Task: among 15 crystals of space group R3m, find one with a maximum zone-centre phonon frequency without LO shift of 259.3 cm⁻¹, within 20.0 cm⁻¹. I compute one candidate at a time, using PET-OMAD-S+D3(BJ) in UPET. Each candidate's mean nearest-neighbour distance, taken from earlier calculations, is shown below.

```
candidate    mean nearest-neighbour distance (Å)
Zn5Te2Se2S                                2.4170
SbAsTe2Se                                 2.8551
Ga2AsP                                    2.3545
Zn2NCl                                    2.0228
BiSbSe3                                   2.8324
Y2Al2Ga3N7                                2.1424
SnPbSb2                                   2.8358
Y2ScGaN4                                  2.2672
Ga3AlN4                                   1.9138
ScAsTe2Se                                 2.7404
Al4In3As4P3                               2.4572
ScSbSe3                                   2.6824
Al2TeSe                                   2.5292
YAl2InN4                                  2.1642
Zn5TeS4                                   2.3211
```

Among crystals of space group R3m, a larger mean nearest-neighbour distance has mostly gone with a lower maximum zone-centre phonon frequency without LO shift in earlier results. This guides my choice.

1. Zn2NCl comes first. It gives 608.1 cm⁻¹.
2. The result is above the target, so the next pick has a larger mean nearest-neighbour distance. That is Al2TeSe, with 2.5292 Å, and it gives 444.2 cm⁻¹.
3. That is above the target. Next is SnPbSb2, with a larger mean nearest-neighbour distance of 2.8358 Å. Result: 193.2 cm⁻¹.
4. A straight line through the last two results puts the target at a mean nearest-neighbour distance of about 2.7551 Å. Of those left, ScAsTe2Se comes nearest, at 2.7404 Å. It gives 265.9 cm⁻¹.

This crystal meets the target. Done after four runs.